We look for the strain along [11-20] under uniaxial stress at which Lu8Te (P-62m) has a density of 9.918 g/cm³ (to within 0.008 g/cm³), using PBE in the unnamed code. Runs can be performed at -3, -2, -1 and 0 %, but not at any intermediate setting.

A first run at -3 % gives 9.971 g/cm³. So far the value is too high. We know that stretching a crystal usually lowers its density, so the search continues with -1 % and obtains 9.866 g/cm³. A linear estimate from the last two results points to about -2.0 %, so we run at -2 % and obtain 9.922 g/cm³. The result falls within the tolerance, and no further runs are needed.